Runs with PBE in GPAW 26.7.0 are to find the strain along [001] under uniaxial stress at which the maximum zone-centre phonon frequency without LO shift of SrC2 (I4/mmm) is 1852.6 cm⁻¹, within 1.0 cm⁻¹. Only 0, +1, +2 and +3 % are available as settings.

Start at 0 %, giving 1860.3 cm⁻¹. With the first run at an end of the range and its value too high, only one direction is left. Running +2 % gives 1846.6 cm⁻¹. By a linear estimate the target lies at about +1.1 %. Next run at +1 %, the nearest setting: 1853.0 cm⁻¹. The target of 1852.6 cm⁻¹ is met within tolerance, so the search stops here.